## Tuning the volume per atom of La2H2C (I-4m2) through the pressure

My goal was a volume per atom of 23.87 Å³ for La2H2C (I-4m2), within 0.30 Å³, by adjusting the pressure. I did the calculations in SevenNet 0.13.0 at the SevenNet-l3i5+D3(BJ) level. Any run I do has to be at one of 0, 2, 4, 6 and 8 GPa, as no other settings are possible.

My first run, at 0 GPa, gave 26.26 Å³.
The last result was too high, and since pressure lowers the volume per atom, 2 GPa was the sensible next setting. That run gave 23.93 Å³.
This meets the target of 23.87 Å³ within the tolerance, and I ended the search after two runs.